Controlling the maximum zone-centre phonon frequency without LO shift of BN (P-6m2) with the pressure

Using VASP with rev-vdW-DF2, we search for the pressure at which the maximum zone-centre phonon frequency without LO shift of BN (P-6m2) equals 1350.2 cm⁻¹ to within 0.4 cm⁻¹. Keep in mind that runs are possible at 0, 0.5, 1 and 1.5 GPa and at no other settings.

The first run, at 0 GPa, gives 1344.6 cm⁻¹. Since the first run sat at an extreme setting and gave too low a value, only one direction is left to search. The next run used 0.5 GPa. It gave 1347.4 cm⁻¹. Fitting a straight line to the last two points, we expect the target at roughly 1.00 GPa. The closest available choice, 1 GPa, yields 1350.2 cm⁻¹. This is within the tolerance, so the search ends here.

All runs described above are summarised in the next table, in the order in which they were made.

\begin{tabular}{lr}
\hline
pressure (GPa) & max. phonon at Γ, no LO shift (cm⁻¹) \\
\hline
0 & 1344.6 \\
0.5 & 1347.4 \\
1 & 1350.2 \\
\hline
\end{tabular}